The aim was to find the pressure at which the density of TlPbI3 (cubic perovskite) came to 6.322 g/cm³, within 0.060 g/cm³. The runs used MS2 in GPAW 26.7.0. Only a fixed set of settings was available for the simulations: 0, 2, 4 and 6 GPa.

Starting at 0 GPa, the calculation returned 5.428 g/cm³. With the current value too low, the search drew on a basic fact: pressure raises the density. Following it, the next run was made at 4 GPa and gave 6.356 g/cm³. The run at 4 GPa gave 6.356 g/cm³, close enough to 6.322 g/cm³, and the search ended after two runs.